I had 11 crystals that contain indium and wanted one with a density of states near the Fermi level of 0.376 states/eV per atom, give or take 0.010 states/eV per atom. Using MS2 in GPAW 26.7.0, I calculated the density of states near the Fermi level for one candidate after another. The atomic positions and cells had been relaxed with r2SCAN before I ran these calculations.

Each candidate's mean atomic mass was available before the search:

\begin{tabular}{lr}
\hline
candidate & mean atomic mass (u) \\
\hline
HfIn2CdO6 (P-6m2) & 61.7 \\
InCu2 (P6\_3/mmc) & 80.6 \\
In2CdGeO6 (P-6m2) & 51.1 \\
InAs (NiAs type) & 94.9 \\
GaInSb2 (C222) & 107.0 \\
YInAu2 (Heusler) & 149.4 \\
Y3InP4 (Pm-3m) & 63.2 \\
InAg (P4/mmm) & 111.3 \\
InBSb2 (C222) & 92.3 \\
InAgAu (half-Heusler) & 139.9 \\
InIr3 (Cu3Au type) & 172.9 \\
\hline
\end{tabular}

In earlier results for crystals that contain indium, a higher mean atomic mass is mostly paired with a higher density of states near the Fermi level. I used that pattern to decide which candidate to try. First up is InIr3, with a density of states near the Fermi level of 1.021 states/eV per atom. The result is above the target, so I picked InCu2, whose mean atomic mass is lower at 80.6 u. It gives 0.178 states/eV per atom. By a straight line through the last two points, the target should lie at a mean atomic mass near 102.3 u. I chose GaInSb2 (107.0 u) and got 0.384 states/eV per atom. That value is what I was looking for, so the search ends with this crystal.